Using the unnamed code with PBE, we searched for the isotropic strain that brought the energy above the undeformed crystal of SiO2 (rutile) to 32 meV/atom, within a tolerance of 2 meV/atom. Only the settings +0.6, +1.2, +1.8, +2.4 and +3 % were available for the calculations.

The search began at +1.2 %, which gave 9 meV/atom.

The value obtained so far was too low. Since the energy rises as the crystal is deformed further, the search moved to +2.4 %, which gave 33 meV/atom.

The target of 32 meV/atom was thus met within the tolerance, and no further runs were made.